Calculations with GFN1-xTB in tblite were used to establish the biaxial strain in the (111) plane at which AlP (zinc blende) attained a strain normal to the plane of -0.462 %, with a tolerance of 0.090 %. The grid of settings comprised -1.6, -0.8, +0.8 and +1.6 % only.

A first calculation was made at -0.8 % and gave 0.445 %. Because a crystal that is stretched in a plane usually gets thinner across it, and the result up to that point was too high, +1.6 % was chosen next. It gave -0.822 %. The straight line through the previous two runs crossed the target at about +0.92 %. At +0.8 %, the setting nearest to this, the value was -0.424 %. The value was within the tolerance, and the search was complete after three runs.